Which of the crystals with the rock-salt structure has the minimum direct gap we want

Out of 14 crystals with the rock-salt structure, we want the one with a minimum direct gap of 0.5 eV, give or take 0.1 eV. Each candidate gets its own LDA run in GPAW 26.7.0. Before these runs, the structures had already been relaxed, using PBEsol. We don't have to calculate the mean atomic mass. It's already known for every candidate:

| candidate | mean atomic mass (u) |
|---|---|
| KCl | 37.3 |
| TlCl | 119.9 |
| KBr | 59.5 |
| AgCl | 71.7 |
| RbCl | 60.5 |
| LiBr | 43.4 |
| KI | 83.0 |
| LiCl | 21.2 |
| MgSe | 51.6 |
| PbTe | 167.4 |
| SrSe | 83.3 |
| CsCl | 84.2 |
| BeS | 20.5 |
| CaTe | 83.8 |

In crystals with the rock-salt structure, earlier results link the two the other way round. A higher mean atomic mass mostly means a smaller minimum direct gap. We let that steer the choice. We start with CsCl. Its minimum direct gap comes out at 4.6 eV. Above target. Next is PbTe, whose mean atomic mass is higher, at 167.4 u. We get 0.6 eV. That is within the tolerance of the target. So we have found it, after two runs.